This search asks at which biaxial strain in the (100) plane the band gap of Na4TeO5 (P-1) reaches 1.97 eV, within 0.01 eV. PBE calculations in CP2K answer it. For this question, the data set offers runs at -3.6, -2.4, -1.2 and 0 % and nowhere else.

Starting at 0 %, the calculation gives 1.92 eV. A value that is too low at the outermost setting leaves only one direction open. The search therefore tries -1.2 % next and obtains 1.97 eV. This value falls within the tolerance of the target, so the search ends here after two runs.